## Screening crystals that contain arsenic for a target minimum direct gap

We have 13 crystals that contain arsenic and want one whose minimum direct gap is 0.39 eV, give or take 0.04 eV. The minimum direct gap is calculated with FLEUR at the LDA level, one crystal at a time. The crystal structures used here had already been relaxed with PBEsol, which is a different method.

The following table gives the mean atomic mass of each candidate. These values are already known.

\begin{tabular}{lr}
\hline
candidate & mean atomic mass (u) \\
\hline
NaLaMg4As4 (P2/m) & 55.88 \\
B2SbAs (P-4m2) & 54.58 \\
B2AsP (P3m1) & 31.88 \\
Ga3AlAs4 (P3m1) & 66.98 \\
Al5SbAs4 (I-4m2) & 55.64 \\
BaZnAsF (P4/nmm) & 74.16 \\
SrZnAsF (P4/nmm) & 61.73 \\
AlInAs2 (R3m) & 72.91 \\
Al4SbAsP2 (Pmm2) & 45.82 \\
GaB2SbAs2 (I-4m2) & 60.49 \\
Ga4As3P (P-43m) & 66.83 \\
Al2InAs3 (Imm2) & 65.59 \\
Al3InAs3P (Pm) & 56.44 \\
\hline
\end{tabular}

Earlier results for crystals that contain arsenic show that those with a higher mean atomic mass mostly have a smaller minimum direct gap. We use this to guide our choice.

The first candidate is B2AsP. Its minimum direct gap comes out as 2.41 eV.

The result is above the target, so the next candidate should have a higher mean atomic mass. We choose AlInAs2, with 72.91 u, and get 0.37 eV.

That falls within the tolerance, so the search among the crystals is complete.